Maximum instantaneous d-shell moment among crystals that contain phosphorus

The search looks among 14 crystals that contain phosphorus for one with a maximum instantaneous d-shell moment of 3.511 μB ± 0.050 μB. Candidates are calculated one by one with PBEsol+DMFT in w2dynamics. Crystal structures were taken from earlier r2SCAN relaxations. DMFT describes the paramagnet at 600 K. The candidates and their maximum lasting d-shell moments, as obtained in earlier calculations, are as follows.

| candidate | structure | max. lasting moment of a d shell (μB) |
|---|---|---|
| CrP2 | C2/m | 0.100 |
| CrP | NiAs type | 0.260 |
| Nb2P3 | P-6m2 | 0.120 |
| MoP2 | C2/m | 0.062 |
| NbNi4P2 | P4_2/mnm | 0.128 |
| Ti3PO2 | P-3m1 | 0.389 |
| HfRhP | half-Heusler | 0.025 |
| RuP3 | P-1 | 0.009 |
| ScPdP | half-Heusler | 0.000 |
| Nb6As5P | P-62m | 0.000 |
| CrWPO | P4/nmm | 3.370 |
| RhP2 | P2_1/c | 0.000 |
| MoP2 | Pa-3 | 2.011 |
| TaVSi2AsP | P4mm | 0.094 |

Among crystals that contain phosphorus, a larger maximum lasting d-shell moment has mostly gone with a larger maximum instantaneous d-shell moment in earlier results, and the search uses this as a guide.

1. The search begins with NbNi4P2, which gives 1.745 μB.
2. That is too low, so a crystal with a larger maximum lasting d-shell moment comes next: MoP2 (Pa-3), with a maximum lasting d-shell moment of 2.011 μB. It gives 2.553 μB.
3. Below target, so the search moves to CrWPO, with a larger maximum lasting d-shell moment (3.370 μB), and obtains 3.524 μB.

This crystal fits the requirement within the tolerance, which completes the search after three runs.